Adjusting the pressure to obtain the required Fermi velocity in Zr3Al (Cu3Au type)

The aim is to find the pressure at which the Fermi velocity of Zr3Al (Cu3Au type) reaches 3.56 ×10⁵ m/s, to within 0.02 ×10⁵ m/s. This is answered with PBEsol calculations in the unnamed code. The available runs are restricted to 0, 2, 4, 6 and 8 GPa.

Starting at 0 GPa yields 3.41 ×10⁵ m/s. Next is 2 GPa, which gives 3.51 ×10⁵ m/s. It was chosen because the first run, at an extreme of the range, gave a value below the target, so only one side of the range was left to search.

The last step went the right way but not far enough, so the next run is at 4 GPa, further on. It gives 3.60 ×10⁵ m/s. The search ends without a match. Settings 2 GPa and 4 GPa are neighbours, and their results bracket the target of 3.56 ×10⁵ m/s, yet both fall outside the tolerance. Of the two, 4 GPa comes closest, with 3.60 ×10⁵ m/s, and linear interpolation puts the target at roughly 3.1 GPa.